Finding the pressure that gives AlInO3 (cubic perovskite) the wanted lattice parameter a

The question is at which pressure the lattice parameter a of AlInO3 (cubic perovskite) reaches 3.73 Å, within 0.01 Å. I answered it with PBE calculations in SIESTA 5.4.2. The settings available to me are 0, 3, 6 and 9 GPa, and nothing in between.

At 9 GPa, the first result is 3.67 Å. The current value is too low. The relevant fact here is that pressure usually shortens the lattice parameters. Following it, the next setting is 3 GPa. That run gives 3.71 Å. Drawing a straight line through the last two points puts the target near 0.0 GPa. The nearest setting I can use is 0 GPa. It gives 3.73 Å. That is within the tolerance, so the search stops here.